The aim is to find, among 13 crystals that contain oxygen, one with a band gap of 3.2 eV, within 0.2 eV. Candidates are calculated one by one with r2SCAN+D4 in VASP. All calculations start from structures previously relaxed with PBEsol.

The table below lists the mean atomic mass already known for each candidate.

```
candidate         structure  mean atomic mass (u)
LaAlO3     cubic perovskite                    43
SiO2                  I-42d                    20
SiO2               I4_1/amd                    20
Mg3Al2O6                R3m                    20
NaCu3O2                R-3m                    41
Cs2IBrO6                 Cm                    57
CuSbSeO                 R3m                    70
Cd3Se3O10              P2_1                    46
Rb2AlGaO4             F-43m                    41
SiO2                 P3_121                    20
BNO4                    I-4                    15
RbGaO2                Fd-3m                    47
In2Si2O7               C2/m                    36
```

Earlier results for crystals that contain oxygen show that those with a higher mean atomic mass mostly have a smaller band gap. This guides the choice.

First calculated: Rb2AlGaO4, at 3.8 eV. Since the value is above the target, a candidate with a higher mean atomic mass follows: Cd3Se3O10, at 46 u. Result: 3.8 eV. This is too high, so the next candidate has a higher mean atomic mass: RbGaO2, with 47 u. It gives 3.3 eV. This is the crystal that was looked for, after three runs.